Using GFN1-xTB in tblite 0.8.0, we search for the pressure at which the density of Ru (hcp) equals 11.94 g/cm³ within 0.01 g/cm³. The available settings are limited to 0, 1.5, 3 and 4.5 GPa.

Run 1 at 4.5 GPa gives 12.18 g/cm³. The value so far is too high. Since pressure raises the density, the next run used 1.5 GPa, which gave 12.02 g/cm³.

A straight line through the last two runs reaches the target at about 0.0 GPa. The nearest available setting, 0 GPa, gives 11.94 g/cm³. 11.94 g/cm³ at 0 GPa meets the target of 11.94 g/cm³. Total: three runs.